# Searching crystals that contain carbon for a target minimum direct gap

Which of 12 crystals that contain carbon has a minimum direct gap of 3.1 eV, within 0.1 eV? We calculate the minimum direct gap for one candidate at a time, with AM05 in VASP.

For each candidate, earlier calculations provide the mean nearest-neighbour distance. We list these values below.

| candidate | mean nearest-neighbour distance (Å) |
|---|---|
| HfSnC2 (P-4m2) | 2.17 |
| HfC (zinc blende) | 2.16 |
| SrC2 (I4/mmm) | 1.76 |
| TiSiC2 (R3m) | 1.93 |
| TiC (zinc blende) | 2.03 |
| TaRuCN (R3m) | 2.06 |
| Be2C (antifluorite) | 1.87 |
| GeC (P3m1) | 1.99 |
| HfSiC2 (P3m1) | 1.94 |
| SnC (P6_3mc) | 2.18 |
| Ge2CO6 (C222) | 1.55 |
| Si3GeC4 (Cm) | 1.89 |

We draw on earlier results for crystals that contain carbon. In these, a larger mean nearest-neighbour distance mostly means a smaller minimum direct gap. That steers the choice.

1. The first candidate is HfC. Its minimum direct gap comes out as 0.2 eV.
2. We need a higher value, so we move to a smaller mean nearest-neighbour distance. SrC2 has 1.76 Å and gives 2.3 eV.
3. The last two results give a linear estimate: a mean nearest-neighbour distance of about 1.61 Å. We take Ge2CO6, at 1.55 Å, as the nearest remaining candidate. It gives 3.1 eV.

That matches the target of 3.1 eV, and we stop here after three runs.